## Locating the thickness of a film with (110) faces at which CdSe (zinc blende) reaches the wanted minimum direct gap

Task for CdSe (zinc blende): tune the thickness of a film with (110) faces until the minimum direct gap hits 2.72 eV, within 0.05 eV. All runs use GLLB-SC in GPAW 26.7.0. Before these calculations, another method, r2SCAN, relaxes the crystal structures. The only settings we can calculate are 4.3, 6.5, 8.7 and 10.9 Å.

Starting point 4.3 Å. Result: 3.37 eV. The first run sits at an end of the available settings and comes out too high. That leaves settings on one side only. Next is 8.7 Å, which gives 2.55 eV.

The target lies between the results at 4.3 Å and 8.7 Å, so we run next at 6.5 Å, between them. It gives 2.74 eV. The value is close enough to 2.72 eV, so the search closes after three runs.